## Exercise: screening crystals that contain niobium by density

Among 9 crystals that contain niobium, one with a density of 5.876 g/cm³, within 0.200 g/cm³, is to be found. Candidates are calculated one by one with PET-OMAD-S in UPET 0.3.1.

To guide the search, we use the mean atomic mass of each candidate, which is already available:

```
candidate   structure  mean atomic mass (u)
Nb8CN5           C222                    59
Ta3NbC4        I4/mmm                    85
Nb5MoB3C3        P3m1                    52
Li3NbO4         I-43m                    22
Nb3Ag2TeS6       Amm2                    68
TiNbB4         P6/mmm                    31
HfTa2Nb2C5         P1                    79
NbSe          WC type                    86
TaNb5P6          Imm2                    69
```

Among crystals that contain niobium, a higher mean atomic mass mostly goes with a higher density, according to earlier results. This helps us choose the next candidate.

We start with HfTa2Nb2C5. The calculation gives 11.662 g/cm³.

Too high. We therefore choose TiNbB4, whose mean atomic mass is lower (31 u), and find 5.837 g/cm³.

This is the crystal we were looking for, so the search ends after two runs.